Out of 9 crystals that contain cadmium, the search looks for one with a minimum direct gap of 1.148 eV ± 0.090 eV. Each candidate is calculated in turn with HSE06 in the unnamed plane-wave code. Before the present calculations, each structure was relaxed with PBEsol.

The following table gives the known mean atomic mass for all candidates.

```
candidate          structure  mean atomic mass (u)
CdPbSeS                  R3m                107.66
CdSn5O6                   Cm                 66.83
CdCu2SiTe4             I-42m                 97.25
Mg2CdHg3O6              C2/m                 71.57
Cd2Ge2Sb3P                C2                 95.79
Mg3CdO4                   Pm                 31.17
Cd2Si2Sb3P                C2                 84.66
Zn2CdHgS4               P3m1                 71.50
RbCdF3      cubic perovskite                 50.97
```

Earlier results for crystals that contain cadmium show that those with a higher mean atomic mass mostly have a smaller minimum direct gap. This guides the choice of the next candidate.

Calculated first, Mg2CdHg3O6 has a minimum direct gap of 3.141 eV.

The value is above the target. Next comes a crystal with a higher mean atomic mass: Cd2Ge2Sb3P, at 95.79 u. Its result is 0.455 eV.

The straight line through the two most recent results reaches the target at a mean atomic mass of about 89.54 u. Cd2Si2Sb3P, whose mean atomic mass of 84.66 u is nearest, yields 1.122 eV.

The result is close enough to 1.148 eV, so this is the crystal that was looked for. The search took three runs.